Here I looked for the biaxial strain in its plane that gives SnS2 (single layer) a maximum zone-centre phonon frequency without LO shift of 370.03 cm⁻¹, allowing a deviation of 2.00 cm⁻¹. All runs used LDA in CP2K 2026.2. Keep in mind that we can only run the calculations at -2.4, -1.2, 0, +1.2 and +2.4 %, so the answer has to be one of those settings.

The first run, at 0 %, gives 362.11 cm⁻¹. Since the result falls short and one run says nothing about the direction, the next step is simply a test at -1.2 %. That gives 370.09 cm⁻¹. Since this is within the tolerance, the search is finished, with two runs in total.